The question here is at which pressure the lattice parameter a of Se2C (rutile) reaches 5.18 Å, to within 0.03 Å. We answer it with optB88-vdW calculations in VASP. The runs are restricted to 0, 1.5, 3, 4.5 and 6 GPa. No other settings can be used.

A first calculation at 0 GPa yields 5.53 Å. The current value is too high. It is known that pressure usually shortens the lattice parameters, so 3 GPa is the sensible next step. The run at 3 GPa gives 5.05 Å.

On a straight line through the two most recent points, the target would be met at about 2.2 GPa. The closest available setting, 1.5 GPa, gives 5.20 Å. That is close enough to the target of 5.18 Å, and the search stops after three runs.